At which biaxial strain in the (001) plane does the mean nearest-neighbour distance of TiO2 (C2/m) reach 1.843 Å, within 0.002 Å? Calculations with SevenNet-l3i5 in SevenNet answer this. Runs are possible at -3, -1.5, 0, +1.5 and +3 % and at no other setting.

At +1.5 %, the first calculation gives 1.877 Å. The value so far is too high. Since stretching a crystal usually moves its atoms apart, the next setting to try is -1.5 %, which gives 1.854 Å.

The linear estimate from the last two runs is about -2.9 %. The closest setting we can use is -3 %, and there the result is 1.842 Å. The search is therefore complete after three runs, with the result within the tolerance.